This section follows a search for the biaxial strain in the (0001) plane that gives Ga3InSe3S (P3m1) a volume per atom of 25.92 Å³, within 0.05 Å³, the volume per atom being calculated with rev-vdW-DF2 in VASP. The search is confined to the settings -1, 0, +1 and +2 %, since these are the only ones at which a run can be made.

A first calculation at +1 % yields 25.58 Å³. It is known that stretching a crystal usually gives it more volume. With the current value too low, this fixes the side on which the search must continue, and the run with +2 % returned 25.90 Å³. With this value inside the tolerance, the search comes to an end.